Using MS-B86bl in VASP 6.6.1, we look for the strain along [001] under uniaxial stress at which the transverse strain of IrO2 (rutile) equals 0.5 % to within 0.1 %. Keep in mind that calculations are available only at -3, -1.5, +1.5 and +3 %, so the answer has to be one of these settings.

At +3 %, the first calculation yields -0.9 %.

So far the result is too low. Recall that a crystal that is stretched in one direction usually shrinks across it. Following that, we try -1.5 % next and obtain 0.5 %.

That is close enough to the target of 0.5 %, and the search ends after two runs.